The target is a minimum direct gap of 3.897 eV for ScTaSi2O8 (I-4m2), with a tolerance of 0.004 eV. The biaxial strain in the (110) plane is varied, and each setting is calculated with PBEsol in GPAW. Only the values -0.75, 0, +0.75 and +1.5 % can be sampled in the calculations.

The search begins at 0 %, which gives 3.926 eV. This is too high. One run does not show which way to go, so a second run is made at -0.75 %. It gives 3.943 eV. From a straight line through the last two points, the target lies at about +1.28 %. The run at +1.5 % gives 3.857 eV. A straight line through the last two runs reaches the target at about +0.45 %. The nearest available setting is +0.75 %, which gives 3.896 eV. This result lies close enough to the target of 3.897 eV. The search stops after four runs.